Finding the biaxial strain in the (010) plane that gives CuAg5Sn2 (Pmm2) a chosen density

The aim is to find the biaxial strain in the (010) plane at which CuAg5Sn2 (Pmm2) has a density of 9.475 g/cm³, to within 0.004 g/cm³. Each trial setting is calculated with PBE using VASP. Runs are available at -3, -2, -1 and 0 % and at no other settings.

At 0 %, the starting point, the calculation yields 9.341 g/cm³.

The value obtained so far is too low. Since stretching a crystal usually lowers its density, the next run uses -1 %, which gives 9.421 g/cm³.

Drawing a straight line through the last two points puts the target near -1.7 %. We run the closest available setting, -2 %, and obtain 9.468 g/cm³.

Since the last step helped but did not go far enough, we move on in the same direction to -3 %. The result is 9.477 g/cm³.

With this result inside the tolerance, we stop after four runs.